One at a time, 9 crystals with the zinc-blende structure are calculated with B3LYP in Quantum ESPRESSO 7.5 until one reaches a minimum direct gap of 2.849 eV, within 0.200 eV. All calculations use structures previously relaxed with PBEsol.

The mean atomic mass is already known for every candidate:

```
candidate  mean atomic mass (u)
CuBr                      71.72
CdO                       64.20
MgO                       20.15
ZrC                       51.62
CuI                       95.22
BP                        20.89
ZnO                       40.69
SiC                       20.05
CuCl                      49.50
```

For crystals with the zinc-blende structure, earlier results show mean atomic mass and minimum direct gap mostly moving in opposite directions. A higher mean atomic mass therefore points to a smaller minimum direct gap.

For ZrC, the first candidate, the minimum direct gap comes out as 1.361 eV. This is too low, so the next candidate has a lower mean atomic mass: BP, at 20.89 u. It gives 4.927 eV. Linear estimate: a mean atomic mass of about 38.80 u. Nearest remaining candidate: ZnO, at 40.69 u, giving 2.654 eV. This crystal is the one sought, and the search ends.